**Selecting from crystals that contain silver by Debye temperature**

This search covers 10 crystals that contain silver, and the aim is a Debye temperature of 276.0 K within 8.0 K. Candidates are calculated one by one with SevenNet-l3i5+D3(BJ) in SevenNet 0.13.0. Listed below is the mean nearest-neighbour distance of every candidate, as obtained in earlier calculations.

| candidate | mean nearest-neighbour distance (Å) |
|---|---|
| Ag2C2SN2O (Pm) | 1.49 |
| Cr2CuAgO4 (C2/m) | 1.96 |
| LiTaNbAgO6 (R3) | 1.99 |
| AlAgS2 (I-42d) | 2.33 |
| InCdAgSe3 (Cm) | 2.60 |
| GaAgTe2 (I-42d) | 2.67 |
| Zn2AlAgS4 (I-42m) | 2.31 |
| LiNbAgSbO6 (R3) | 2.02 |
| K2AgAuO4 (P-1) | 2.17 |
| AlGaAg2S4 (I-4) | 2.33 |

Earlier results for crystals that contain silver show that those with a larger mean nearest-neighbour distance mostly have a lower Debye temperature, and this guides the choice.

The first candidate is LiNbAgSbO6, with a Debye temperature of 506.3 K. With the result too high, InCdAgSe3 is chosen for its larger mean nearest-neighbour distance of 2.60 Å. It yields 155.5 K. This is too low, so a crystal with a smaller mean nearest-neighbour distance is next: K2AgAuO4, with 2.17 Å. It gives 272.6 K. With this result, the crystal sought has been found.